AlCuO2 (P6_3/mmc): minimum direct gap controlled by biaxial strain in the (11-20) plane

For AlCuO2 (P6_3/mmc), the biaxial strain in the (11-20) plane is sought at which the minimum direct gap equals 2.718 eV within 0.005 eV. All runs use r2SCAN+D3(BJ)-ATM in the unnamed plane-wave code. Runs exist for -3.6, -2.4, -1.2 and 0 % only.

The search begins at -2.4 %, with a result of 2.749 eV.

This is too high. A single run does not show which way to go, so a second run is made at 0 %. It gives 2.817 eV.

A straight line through the last two runs reaches the target at about -3.5 %. The nearest available setting is -3.6 %, which gives 2.720 eV.

With that, the result lies within the tolerance, and the search stops after three runs.